### Biaxial strain in the (0001) plane as a means of setting the mean nearest-neighbour distance of Zn7Se3S4 (R3m)

The aim is to find the biaxial strain in the (0001) plane at which Zn7Se3S4 (R3m) has a mean nearest-neighbour distance of 2.387 Å, to within 0.001 Å. Calculations were carried out with Stillinger-Weber in LAMMPS 22 Jul 2025. Calculations are available only at -2.4, -1.2, 0, +1.2 and +2.4 %.

A first calculation at -1.2 % gives a value of 2.369 Å.

The result up to this point is too low. Given that stretching a crystal usually moves its atoms apart, the setting +1.2 % is taken next, and it gives 2.380 Å.

From a linear estimate based on the last two runs, about +2.7 % is expected to give the target. The calculation is therefore run at +2.4 % and returns 2.387 Å.

The result is within the tolerance, so no further runs are needed. The search required three runs in total.